The aim is to identify, among 15 crystals of two elements, a crystal whose volume per atom is 28.1 Å³ to within 0.9 Å³. Candidates are calculated one after another with PBE using VASP.

The mean atomic mass, known for all candidates, is given in the table below.

<table>
<tr><th>candidate</th><th>mean atomic mass (u)</th></tr>
<tr><td>CuH3 (Im-3m)</td><td>16.64</td></tr>
<tr><td>In2B3 (R-3m)</td><td>52.41</td></tr>
<tr><td>MnAu2 (I4/mmm)</td><td>149.63</td></tr>
<tr><td>FeS2 (Pnnm)</td><td>39.99</td></tr>
<tr><td>GeBr (rock salt)</td><td>76.27</td></tr>
<tr><td>WTe3 (Fm-3m)</td><td>141.66</td></tr>
<tr><td>HfB4 (P6/mmm)</td><td>44.35</td></tr>
<tr><td>Ca3Ru (Cu3Au type)</td><td>55.33</td></tr>
<tr><td>Ag2Ru (antifluorite)</td><td>105.60</td></tr>
<tr><td>TiTe2 (P4_2/nmc)</td><td>101.02</td></tr>
<tr><td>MgO (I-4m2)</td><td>20.15</td></tr>
<tr><td>VH6 (Pm-3m)</td><td>8.14</td></tr>
<tr><td>Be3Br (P1)</td><td>26.74</td></tr>
<tr><td>BeAs (CsCl type)</td><td>41.97</td></tr>
<tr><td>MgSe (Cmmm)</td><td>51.64</td></tr>
</table>

The search draws on a tendency seen in earlier results for crystals of two elements, where those with a higher mean atomic mass mostly also have a larger volume per atom.

The search starts with MgSe, which gives 27.0 Å³. Too low, so the search moves to a higher mean atomic mass. Ca3Ru, with 55.33 u, gives 26.6 Å³. Contrary to the tendency assumed, Ca3Ru gives a result further from the target. Other factors besides the mean atomic mass evidently play a part. Since the result is below target, GeBr is chosen for its higher mean atomic mass of 76.27 u. It gives 27.7 Å³. The search therefore ends with this crystal, having required three runs in total.